## Tuning the strain normal to the plane of HfTiSi4 (F222) by biaxial strain in the (001) plane

Which biaxial strain in the (001) plane gives HfTiSi4 (F222) a strain normal to the plane of 0.445 %, within 0.060 %? Runs with r2SCAN in VASP settle it. No setting other than -2.4, -1.2, +1.2 and +2.4 % can be run.

At +1.2 %, the first result is -0.388 %.

The value so far is too low. Since a crystal that is stretched in a plane usually gets thinner across it, the next setting is -2.4 %, which gives 0.610 %.

The next run, at -1.2 %, lies inside the bracket formed by -2.4 % and +1.2 %, which contains the target. It gives 0.331 %.

Between the neighbouring settings -2.4 % and -1.2 % the result passes 0.445 %, yet both miss the tolerance. The nearer is -1.2 % at 0.331 %, and interpolating between them gives roughly -1.7 %.